## Search for a target shear modulus among crystals that contain sulfur

I was looking for one among 15 crystals that contain sulfur with a shear modulus of 41.4 GPa, to within 1.0 GPa. Each candidate was calculated in turn in GPAW using LDA.

The table below lists the formation energy of each candidate, taken from earlier calculations.

```
candidate             formation energy (eV/atom)
Y4PS3 (Pm-3m)                             −2.204
AlGa2InS6 (R3)                            −0.805
Hg4Te3S (P-43m)                           −0.173
GaInS3 (R3c)                              −0.664
CdHgS2 (P-4m2)                            −0.485
Mg3PbS4 (Pm-3m)                           −1.208
NbCu3S4 (P-43m)                           −0.698
ScRhS (half-Heusler)                      −1.171
RbYS2 (R-3m)                              −2.041
LiAgS (Cmcm)                              −0.661
MgCd2Te2S (I-4m2)                         −0.599
ZrSeS (P3m1)                              −1.535
MgHgS2 (P-4m2)                            −0.898
NbAg3S4 (P-43m)                           −0.521
Al2Si2TeS (P2/m)                          −0.424
```

I relied on a trend seen in earlier results for crystals that contain sulfur: a higher formation energy mostly came with a lower shear modulus. My first pick was LiAgS, with a result of 10.0 GPa. Since the value was too low, I went for RbYS2, with a lower formation energy of −2.041 eV/atom. It came out at 31.5 GPa. The result was below the target, so the next candidate needed a lower formation energy. I chose Y4PS3 (−2.204 eV/atom), which gave 62.2 GPa. After three runs, I stopped the search with nothing found. The target was 41.4 GPa. The results and the search rule put the wanted formation energy between −2.204 eV/atom and −2.041 eV/atom, and no candidate left untried had a formation energy there. The nearest we got was RbYS2, with 31.5 GPa.